At which biaxial strain in the (0001) plane does the density of MnBe3Au3Hg (R3) reach 12.58 g/cm³, within 0.03 g/cm³? This section answers the question with PBEsol calculations in VASP. Calculations are available only at -1.5, 0, +1.5 and +3 %.

The initial run is made at 0 % and gives 12.97 g/cm³. So far the value is too high. It is known that stretching a crystal usually lowers its density. The next run accordingly used +1.5 % and obtained 12.78 g/cm³.

A linear estimate from the last two runs places the target near +3.1 %. The closest setting that can be used is +3 %, and it yields 12.57 g/cm³. The result is close enough to 12.58 g/cm³ to lie within the tolerance, so the search stops here.